# Determination of the strain along a shortest lattice vector under uniaxial stress required for a given minimum direct gap of WMoSe4 (single layer)

We determine the strain along a shortest lattice vector under uniaxial stress for which the minimum direct gap of WMoSe4 (single layer) comes to 1.64 eV, within 0.01 eV, by a sequence of calculations with GFN1-xTB in tblite 0.8.0. At settings other than 0, +0.8, +1.6 and +2.4 %, no runs could be done.

The calculation at +2.4 % serves as a starting point and gives 1.51 eV. The first run was made at one end of the available range of settings, and its value was too low. Only settings on one side therefore remain, and the next run, at +0.8 %, gives 1.60 eV.

A straight line fitted through the two latest points meets the target near +0.09 %. The closest setting available, 0 %, yields 1.64 eV. This lies within the tolerance, and the search ends after three runs.

Each of the runs discussed above appears in the table below, in order of execution.

```
strain (%)  minimum direct gap (eV)
2.4                            1.51
0.8                            1.60
0                              1.64
```